We search 8 crystals with the antifluorite structure for one with a minimum optical phonon frequency of 50.75 cm⁻¹, give or take 8.00 cm⁻¹, running PBE in VASP 6.6.1 for one candidate at a time.

Earlier calculations supply the volume per atom of the candidates. They appear in the following table.

```
candidate  volume per atom (Å³)
Mg2Si                      21.4
Cs2Te                      61.0
Al2Ru                      16.8
Cs2S                       46.4
Li2Se                      18.0
Rh2P                       14.2
Hf2Co                      19.6
Al2Au                      18.5
```

Among crystals with the antifluorite structure, a larger volume per atom mostly goes with a lower minimum optical phonon frequency, according to earlier results. The search uses this to pick candidates. We start with Cs2S and get 59.46 cm⁻¹. The result lies above the target. Next is Cs2Te, whose volume per atom is larger (61.0 Å³), and it yields 52.12 cm⁻¹. This is the crystal we want, and the search ends.